At what share of Te replaced by Se does Li2AlGaTe4 (Pc) reach a lattice parameter b of 8.8051 Å, to within 0.0300 Å? To find out, we run PET-OMat-S calculations in UPET at several settings. The settings available for a run are 0, 37.5, 50, 75 and 100 %, and nothing in between.

The first run, at 100 %, gives 8.3483 Å. With the first run at the end of the range already too low, every remaining candidate lies on one side. The workflow picks 75 % and obtains 8.5347 Å.

A linear estimate from the last two runs suggests 39 %. The nearest setting on offer is 37.5 %, and it gives 8.7960 Å. Since the value is within the tolerance, the workflow stops at this point.